## Search of crystals of four elements for a wanted elastic constant C13

The question is which of 8 crystals of four elements has an elastic constant C13 of 28.0 GPa, within 3.0 GPa. The elastic constant C13 is calculated with PET-OMAD-S in UPET, one candidate at a time. From earlier calculations, the volume per atom of each candidate is already known:

| candidate | structure | volume per atom (Å³) |
|---|---|---|
| Mg4Te2SeS | R3m | 28.563 |
| Cs2NaInI6 | P4/mmm | 43.743 |
| TiCu2HgTe4 | I-42m | 28.301 |
| ZrSiCN | P4/mmm | 11.003 |
| Ga4Bi2SbP | I-42m | 27.489 |
| ZrVCN | R3m | 10.354 |
| TaWMo2Si8 | I-4m2 | 13.576 |
| ZnBeTeSe | R3m | 22.194 |

Among crystals of four elements, a larger volume per atom mostly goes with a lower elastic constant C13, at least in earlier results. That is a useful guide here. First up is ZrVCN, which gives 163.3 GPa. Since the result is above the target, I picked Cs2NaInI6, with a larger volume per atom of 43.743 Å³, and got 4.1 GPa. With the last result too low, TiCu2HgTe4 follows (volume per atom 28.301 Å³, which is smaller), and it gives 49.9 GPa. To bring the value down, Mg4Te2SeS is next, as its volume per atom is larger (28.563 Å³). The result is 27.1 GPa. This crystal matches 28.0 GPa within tolerance, which ends the search.